Target: volume per atom of Zr2SiGeO8 (Pmmm) equal to 10.815 Å³, within 0.010 Å³. The biaxial strain in the (010) plane needed is found from rigid-ion Morse calculations in LAMMPS 22 Jul 2025. Only the settings -1.5, -1, -0.5 and 0 % are available for calculation.

At 0 %, 10.990 Å³ is obtained. The value so far is too high. Since stretching a crystal usually gives it more volume, the next setting was taken on the side this indicates: -0.5 %, which gave 10.905 Å³. The last two runs, joined by a straight line, put the target near -1.03 %. At -1 %, the nearest available setting, 10.820 Å³ is obtained. This is within the tolerance, and the search ends.

All runs are collected below in the order performed.

| strain (%) | volume per atom (Å³) |
|---|---|
| 0 | 10.990 |
| -0.5 | 10.905 |
| -1 | 10.820 |